Calculations with PET-MAD-S 1.6 in UPET are used to find the biaxial strain in the (001) plane that brings the volume per atom of WMoO6 (P4/n) to 13.479 Å³, within 0.030 Å³. Calculations can be done at -1.2, 0, +1.2 and +2.4 % and at no other setting.

The first run, at +2.4 %, gives 14.150 Å³. It is known that stretching a crystal usually gives it more volume. With the current value too high, the search continues at 0 %, which yields 13.664 Å³. The last two runs, joined by a straight line, point to about -0.9 %. At -1.2 %, the nearest setting available, the result is 13.458 Å³. This agrees with 13.479 Å³ to within the tolerance, and the search is complete.

All runs described in this section are collected in the following table in the order they were carried out.

```
strain (%),volume per atom (Å³)
2.4,14.150
0,13.664
-1.2,13.458
```